Of 12 crystals that contain magnesium, one with a maximum zone-centre phonon frequency without LO shift of 304.17 cm⁻¹, within 10.00 cm⁻¹, is sought. Each candidate is calculated in turn with PBEsol in Quantum ESPRESSO.

Bulk modulus of the candidates, from earlier calculations:

| candidate | bulk modulus (GPa) |
|---|---|
| MgCd2TeS2 (P3m1) | 50 |
| MgCdS2 (R3m) | 59 |
| MgS (P4_2/mnm) | 52 |
| Ca2MgO3 (P-3m1) | 126 |
| MgZnO2 (P4/mmm) | 174 |
| Mg3Te2Se (Imm2) | 40 |
| MgZn5Se6 (Pmm2) | 63 |
| MgScGaO4 (R3m) | 166 |
| Mg3ZnO4 (C2/m) | 164 |
| MgF2 (fluorite) | 113 |
| MgZnS2 (P-4m2) | 68 |
| MgNiAs (half-Heusler) | 102 |

Earlier results for crystals that contain magnesium show that those with a higher bulk modulus mostly have a higher maximum zone-centre phonon frequency without LO shift. This guides the choice among the candidates.

First candidate: MgF2, with a maximum zone-centre phonon frequency without LO shift of 392.21 cm⁻¹. Too high, so a crystal with a lower bulk modulus is next: MgZnS2, with bulk modulus 68 GPa. It gives 349.66 cm⁻¹. The result exceeds the target. Next: MgCd2TeS2, whose bulk modulus is lower (50 GPa). Result: 294.45 cm⁻¹. This meets the target of 304.17 cm⁻¹, so the search ends with this crystal.